The 10 crystals of space group R3 are searched for a Young's modulus of 175.5 GPa, within 4.0 GPa, by calculating one candidate at a time with SevenNet-0 in SevenNet 0.13.0. Earlier calculations give the following values of formation energy for the candidates:

```
candidate	formation energy (eV/atom)
Sc2GaInO6	-2.619
CaZn5O6	-1.693
YAl4Ga2InO12	-2.515
TaMnMoP3	-0.644
Hf3Ge3N8	-0.727
Pd4SeS7	-0.209
ScTiAl2O6	-3.064
Ti2ZnCdO6	-2.356
NaTa2Ag3Sb2O12	-1.651
MgZn4CdO6	-1.586
```

The choice is guided by earlier results for crystals of space group R3: where the formation energy is higher, the Young's modulus is mostly lower. For TaMnMoP3, the first candidate, the Young's modulus is 147.9 GPa. Since the value is too low, the search moves to a lower formation energy: Hf3Ge3N8 (-0.727 eV/atom), giving 110.7 GPa. The result for Hf3Ge3N8 goes the wrong way, showing that formation energy is not all that counts. The search continues. To bring the value up, CaZn5O6 with a lower formation energy (-1.693 eV/atom) is calculated next: 89.5 GPa. The result for CaZn5O6 moved away from the target, against the rule of thumb, so formation energy is not all that counts. The search goes on. To bring the value up, ScTiAl2O6 with a lower formation energy (-3.064 eV/atom) is calculated next: 211.1 GPa. By a straight line through the last two results, the target lies at a formation energy of about -2.663 eV/atom. Sc2GaInO6 (-2.619 eV/atom) is nearest and yields 176.5 GPa. The value falls inside the tolerance, so the search stops with this crystal.